The question to be answered is at which strain along [001] under uniaxial stress the uniaxial stress of HfCoNiSi2 (I-4m2) reaches 4.082 GPa, within 0.500 GPa. It is answered by calculations with MACE-MPA-0 in MACE. The settings at which a calculation may be performed are restricted to -3, -1.5, +1.5 and +3 %.

A starting value of 2.561 GPa is obtained at +1.5 %. It is known that more stretching needs more tensile stress. With the current value too low, the setting is therefore moved to +3 %, and 5.086 GPa is obtained. Between +1.5 % and +3 %, which are neighbours among the available settings, the result passes through 4.082 GPa. Neither value is within the tolerance, however. The setting +3 % comes closest, giving 5.086 GPa. If a straight line is drawn between the two results, the target is met at about +2.4 %.